### Maximum instantaneous d-shell moment of MnB (Cmcm) as a function of biaxial strain in the (010) plane

Which biaxial strain in the (010) plane brings the maximum instantaneous d-shell moment of MnB (Cmcm) to 2.13 μB, within 0.01 μB? PBEsol+DMFT calculations in w2dynamics are made at several settings to find out. Before these calculations, all structures had been relaxed with PBEsol. The calculations assume a paramagnet at 600 K. Runs are available only at -1.6, -0.8, 0, +0.8 and +1.6 %.

A first calculation at 0 % yields 2.15 μB. This is too high, and one run does not show which way to go. A second run at −0.8 % gives 2.13 μB. This meets the target of 2.13 μB within the tolerance, and the search stops after two runs.